This brief records a search for the pressure that brings the volume per atom of PbTiO3 (P4mm) to 11.72 Å³, to within 0.10 Å³, using PBE as implemented in CP2K. Results can be obtained at 0, 4, 8 and 16 GPa. Intermediate or additional settings are not available.

At 0 GPa, the initial calculation yields 14.07 Å³. At this stage the result is too high. It is known that pressure lowers the volume per atom. The search therefore moves to 8 GPa, where the value is 12.23 Å³. Because the previous step fell short, the search proceeds further, to 16 GPa. The value obtained is 11.66 Å³. This lies within the tolerance, and the search ends here. By interpolation, a value of precisely 11.72 Å³ corresponds to roughly 15.16 GPa.